Using LDA in Quantum ESPRESSO, we searched for the share of Al replaced by Ga at which the lattice parameter a of AlN (rock salt) equalled 4.181 Å within 0.008 Å. Calculations were limited to the settings 0, 25, 50, 75 and 100 %.

A first run was made at 50 %. It gave 4.109 Å. Too low, but one run alone did not reveal which way to move. A run at 0 % followed and gave 4.017 Å.

According to a straight line through the two latest points, the target lay near 89 %. A run at 100 %, as close to this as possible, gave 4.185 Å. With the result inside the tolerance around the target of 4.181 Å, the search finished after three runs.